## Finding a crystal with a given mean nearest-neighbour distance among crystals of space group Pm

The task: among 12 crystals of space group Pm, find one with a mean nearest-neighbour distance of 2.036 Å, give or take 0.020 Å. Each candidate is calculated separately with LDA, using SIESTA. To guide the choice, we use the mean atomic mass, which is known for all candidates:

\begin{tabular}{lr}
\hline
candidate & mean atomic mass (u) \\
\hline
NbW3Se4S4 & 91 \\
HfV3Si4 & 55 \\
BaSr3Br2N2 & 74 \\
TaInSe2S2 & 86 \\
Sb2TeSeS & 96 \\
GaInSb2 & 107 \\
Si7Ge3PbC5 & 43 \\
W2Mo2Se7S & 95 \\
WMo3S8 & 61 \\
ZrWMo2Te6Se2 & 116 \\
ZrWTe2S2 & 99 \\
Mg2In2HgBi & 115 \\
\hline
\end{tabular}

Earlier results for crystals of space group Pm show that those with a higher mean atomic mass mostly have a larger mean nearest-neighbour distance. We use this to guide the choice.

Starting with BaSr3Br2N2, we get 2.740 Å. Since the result exceeds the target, the next candidate has a lower mean atomic mass. This is Si7Ge3PbC5 (43 u), which gives 2.036 Å. The result is close enough, so the search can stop here with this crystal.